Which strain along [0001] under uniaxial stress yields a mean nearest-neighbour distance of 2.585 Å (within 0.002 Å) for Cu5AuSn6 (P-3m1)? We answer with AM05 calculations in SIESTA 5.4.2. Only -1.5, -0.75, 0, +0.75 and +1.5 % are available as settings for the runs.

The search begins at -0.75 %, which gives 2.595 Å. We know that stretching a crystal usually moves its atoms apart. With the current value too high, this points to -1.5 %, which yields 2.586 Å. We accept this result, since it falls within the tolerance around the target 2.585 Å. The search ends after two runs.